We want the shear strain between [010] and [100] at which the mean nearest-neighbour distance of Al8Ni2PtRu (C2) reaches 2.5317 Å, within 0.0005 Å. PBE calculations in CP2K 2026.2 answer this. We restrict the search to the settings we can compute, which are 0, +1.12, +2.25 and +3.38 %.

The first run, at +3.38 %, gives 2.5239 Å. With the first run placed at the extreme end of the range and its result too low, the search could only move in one direction. +2.25 % was therefore tried next, giving 2.5284 Å. Fit a straight line to the last two points. It predicts the target at about +1.4 %. At +1.12 %, the nearest setting, we obtain 2.5318 Å. This lies within the tolerance of the target, so the search ends.